### Identification among crystals of space group P4/mcc of a crystal with a given formation energy

The question addressed here is which of 10 crystals of space group P4/mcc reaches a formation energy of −2.76 eV/atom, with a tolerance of 0.10 eV/atom. It is answered by calculating the formation energy with PBEsol in Quantum ESPRESSO 7.5, candidate by candidate. The table below shows the volume per atom of each candidate, as obtained in earlier calculations.

\begin{tabular}{lr}
\hline
candidate & volume per atom (Å³) \\
\hline
Sr2TaGaO6 & 12.3 \\
NbTe4 & 28.7 \\
Nb4NiSi & 15.6 \\
Nb4NiSn & 17.3 \\
Zr4AuP & 19.1 \\
Ti4NiP & 14.3 \\
Sr2ZrTiO6 & 12.8 \\
ZrTiPb2O6 & 13.0 \\
Sr2RuSnO6 & 12.6 \\
Sr2TiSnO6 & 12.5 \\
\hline
\end{tabular}

Earlier results for crystals of space group P4/mcc show that those with a larger volume per atom mostly have a higher formation energy. This trend guides the choice of the next candidate.

The initial calculation, for Zr4AuP, returns −0.77 eV/atom. That is too high, so the next candidate has a smaller volume per atom: Sr2TaGaO6, at 12.3 Å³. It gives −2.84 eV/atom. This is close enough to the target of −2.76 eV/atom, and the search concludes with this crystal after two runs.